Adjusting the share of Al replaced by Ga to reach a set lattice parameter c in AlCu (C2/m)

Using LDA in VASP, we determined the share of Al replaced by Ga required for the lattice parameter c of AlCu (C2/m) to equal 6.7809 Å within 0.0010 Å. Runs are available at 0, 6.67, 10 and 20 % and at no other settings.

The search started at 20 %, where the value obtained was 6.8077 Å.

An extreme setting was used for the first run, and its value exceeded the target. The remaining candidates therefore all lay to one side of it. Moving to 10 % gave 6.7861 Å.

The last two results, joined by a straight line, point to about 7.6 %. A calculation at the nearest available setting, 6.67 %, gave 6.7858 Å.

Since the step did not go far enough, the next point was taken beyond it, at 0 %, giving 6.7805 Å.

The result is within the tolerance, and no further runs were needed. In total the search took four runs.

Interpolating the results, a value of exactly 6.7809 Å would be expected at approximately 0.50 %.